This section looks for the share of Bi replaced by As that brings the mean nearest-neighbour distance of AlGaBi2 (P-4m2) to 2.486 Å within 0.010 Å. Each run is a PBEsol calculation in VASP. The settings we are able to run are 0, 25, 50, 75 and 100 %, and no others.

The first setting is 0 %, which gives 2.745 Å. The first run, at the outermost setting, gave a value that is too high. With that, the search can only move in one direction. Next comes 25 %, with a result of 2.582 Å. A linear estimate from the last two runs points to about 40 %. We take 50 %, the closest available setting, and get 2.539 Å. Fitting a straight line to the last two points gives about 81 %. The closest setting we can use is 75 %, with a result of 2.492 Å. This is within the tolerance of the target, so the search stops here.